## Screening crystals of space group P-6m2 that contain sulfur for a target density of states near the Fermi level

The question is which of 9 crystals of space group P-6m2 that contain sulfur has a density of states near the Fermi level of 0.695 states/eV per atom, within 0.020 states/eV per atom. I calculate the density of states near the Fermi level with r2SCAN in GPAW 26.7.0, one candidate at a time. These values use structures that I first relax with PBE+D3(BJ). The table below lists the mean atomic mass of each candidate, which is already known.

```
candidate,mean atomic mass (u)
TaBiS4,86.4
TaMoS4,67.5
ReTeS,115.3
NbSeS,68.0
TaWS4,82.2
VSbS4,50.2
NbMoS4,52.8
TiReSe2S2,76.0
VMoS4,45.9
```

The choice follows a trend from earlier results for crystals of space group P-6m2 that contain sulfur: a higher mean atomic mass mostly comes with a higher density of states near the Fermi level.

The first candidate is TiReSe2S2, with a density of states near the Fermi level of 0.505 states/eV per atom. The value is too low. Next is TaWS4, with a higher mean atomic mass of 82.2 u, and it gives 0.373 states/eV per atom. The value for TaWS4 moves away from the target, which shows that the mean atomic mass is not the whole story. Since the result lies below the target, I pick ReTeS, whose mean atomic mass is higher at 115.3 u. It gives 0.813 states/eV per atom. That is too high, so I take a crystal with a lower mean atomic mass next: TaBiS4, whose mean atomic mass is 86.4 u. It gives 0.699 states/eV per atom. It falls within the tolerance, so this crystal is the one, found after four runs.